**Finding the biaxial strain in the (10-10) plane that gives ScAl2InO6 (R3) the wanted volume per atom**

The task is to find out at which biaxial strain in the (10-10) plane the volume per atom of ScAl2InO6 (R3) equals 9.86 Å³, within 0.03 Å³, using calculations with PBEsol in VASP. For this question, the runs are limited to -2, -1, 0, +1 and +2 %. Other settings cannot be computed here.

We start at 0 % and get 9.99 Å³.

The current result is too high. We can use what we know, namely that stretching a crystal usually gives it more volume, to pick −1 % as the next setting. It gives 9.86 Å³. We have hit the target of 9.86 Å³ closely enough, so no more runs are needed. In total the search took two runs.